# Controlling the density of HgTe (zinc blende) by biaxial strain in the (001) plane

At what biaxial strain in the (001) plane does the density of HgTe (zinc blende) reach 8.181 g/cm³ within 0.010 g/cm³? Runs with LDA in VASP settle this. Calculations are available only at -4.5, -3, -1.5 and 0 %, so the answer must be chosen from these settings.

At 0 %, the starting point, the result is 8.111 g/cm³. It is known that stretching a crystal usually lowers its density. The present value is too low, so the search moves to −1.5 % and obtains 8.186 g/cm³.

This meets the target of 8.181 g/cm³ within the tolerance, and no further runs are needed. Interpolating between the calculated settings, 8.181 g/cm³ itself corresponds to roughly −1.40 %.